The study searches 10 sheets that contain selenium for one with an electron affinity of 4.094 eV, within 0.040 eV. We compute the electron affinity for one candidate after another, using HSE03 in VASP. The structures come from a prior relaxation with PBE+D3(BJ).

The table below lists the band gap of every candidate from earlier calculations.

<table>
<tr><th>candidate</th><th>form</th><th>band gap (eV)</th></tr>
<tr><td>GaInSe2</td><td>2 layers</td><td>1.78</td></tr>
<tr><td>GaInSeS</td><td>2 layers</td><td>1.86</td></tr>
<tr><td>Y2Se3</td><td>3 layers</td><td>2.27</td></tr>
<tr><td>GeSn3Se8</td><td>2 layers</td><td>0.73</td></tr>
<tr><td>InSe</td><td>3 layers</td><td>1.36</td></tr>
<tr><td>Bi2Se3</td><td>3 layers</td><td>0.68</td></tr>
<tr><td>Sb2Se3</td><td>single layer</td><td>1.17</td></tr>
<tr><td>ZrHfSe4</td><td>2 layers</td><td>0.81</td></tr>
<tr><td>Sc2CdSe4</td><td>single layer</td><td>1.87</td></tr>
<tr><td>ZrSe2</td><td>4 layers</td><td>0.68</td></tr>
</table>

The choice follows a trend in earlier results for sheets that contain selenium: a larger band gap usually comes with a smaller electron affinity. We begin with InSe, which gives 4.424 eV. The result exceeds the target. We therefore pick GaInSe2, whose band gap is larger at 1.78 eV, and obtain 4.116 eV. This crystal is the one the search looks for, so it ends here.